Problem: at which pressure does the lattice parameter a of Si5SnC6 (P3m1) reach 3.161 Å, within 0.002 Å? Calculations with PBE in SIESTA 5.4.2 answer this. Runs can be done only at 0, 1.5, 3, 4.5 and 6 GPa.

A first calculation at 3 GPa yields 3.176 Å. Next step: 6 GPa, chosen because the value is too high and pressure usually shortens the lattice parameters. This run gives 3.160 Å. This is within the tolerance, so the search ends here.